Which of 8 crystals of space group I4mm has a band gap of 2.2 eV, within 0.1 eV? We calculate the band gap for one candidate at a time, with PBE in PySCF 2.15.1. The structures themselves were not relaxed here. That was done before, with PBEsol.

Here are the candidates with their mean atomic mass, which is already known.

| candidate | mean atomic mass (u) |
|---|---|
| Pb3TeSeS | 143 |
| Li2PCN | 14 |
| LaIn2SiGe | 94 |
| ZrTiPb2O6 | 65 |
| ZrTiSn2O6 | 47 |
| Li2TaNbO6 | 38 |
| EuIn2SiGe | 96 |
| SnPb2TeSe2 | 136 |

Among crystals of space group I4mm, a higher mean atomic mass mostly goes with a smaller band gap, according to earlier results. The search uses this to pick the next candidate.

1. The first candidate is Pb3TeSeS. Its band gap comes out at 0.3 eV.
2. Too low. ZrTiPb2O6 has a lower mean atomic mass, namely 65 u, so it comes next. It gives 2.2 eV.

That is close enough to 2.2 eV. The search among the crystals ends here.